Question: which of 10 crystals of space group I-42d has a basal-plane lattice thermal conductivity at 300 K of 88 W/(m K), within 1 W/(m K)? We calculate the basal-plane lattice thermal conductivity at 300 K one candidate at a time, using PBEsol in VASP. The Debye temperature of every candidate is already known from earlier calculations. Here they are.

| candidate | elastic Debye temperature (K) |
|---|---|
| GaAlAs2 | 353 |
| GaAlP2 | 472 |
| SnS2 | 153 |
| MgGeAs2 | 280 |
| MgSiAs2 | 320 |
| In2AsP | 263 |
| CdGeAs2 | 258 |
| GaAlN2 | 726 |
| ZnSnSb2 | 215 |
| ZnSnP2 | 351 |

Among crystals of space group I-42d, a higher Debye temperature mostly goes with a higher basal-plane lattice thermal conductivity at 300 K. This comes from earlier results. It helps us pick the next candidate.

We start with ZnSnSb2. The result is 10 W/(m K).

Below target. The next choice is GaAlN2, with a higher Debye temperature of 726 K. Its result is 88 W/(m K).

This crystal matches the target within the tolerance. The search is done.